# The pressure that brings FeP (rock salt) to the wanted density

At what pressure does FeP (rock salt) reach a density of 5.16 g/cm³, to within 0.02 g/cm³? I run r2SCAN calculations in the unnamed code to answer that. The available runs cover -2, -1, 0, 0.3, 0.7, 1.5, 3, 5, 7.5 and 10 GPa, with nothing in between.

I start at 5 GPa and get 5.46 g/cm³. At this point the result is too high, and pressure raises the density. That points to 0.3 GPa, and the run there gives 5.23 g/cm³. Going by a straight line through the last two points, the target lies at about −1.13 GPa. So I take −1 GPa, the nearest setting, which gives 5.15 g/cm³. That result is close enough to 5.16 g/cm³, and the search ends after three runs.